Calculations with PET-OMat-S in UPET 0.3.1 are used to find which of 10 films with (11-20) faces has a surface energy of 2.844 J/m², within 0.080 J/m². They are made for one candidate at a time.

For each candidate, the mean nearest-neighbour distance is already known from previous calculations, and the table below gathers them.

```
candidate	crystal structure	film	mean nearest-neighbour distance (Å)
MgGeN2(11-20)	P3m1	4.9 Å	1.86
TaNbN2(11-20)	P-6m2	10.3 Å	2.15
TaC(11-20)	WC type	10.6 Å	2.18
Ga2In3As2P3(11-20)	R3m	8.2 Å	2.47
SrZrBi2(11-20)	R-3m	4.3 Å	3.05
Zn4SeS3(11-20)	P3m1	9.6 Å	2.33
Sc3AlN4(11-20)	R-3m	4.7 Å	2.07
In5As4P(11-20)	R3m	6.4 Å	2.64
MoN(11-20)	P6_3/mmc	5.6 Å	2.07
ZnCdSe2(11-20)	P3m1	8.3 Å	2.49
```

Within films with (11-20) faces, earlier results show a larger mean nearest-neighbour distance mostly paired with a lower surface energy, and this is what guides the choice here.

The first candidate is TaC(11-20), whose surface energy comes out as 2.336 J/m². The result lies below the target. We therefore turn to a crystal with a smaller mean nearest-neighbour distance, namely Sc3AlN4(11-20) (2.07 Å), and obtain 2.798 J/m². Its result lies within the tolerance of the target, so this is the crystal sought, found after two runs.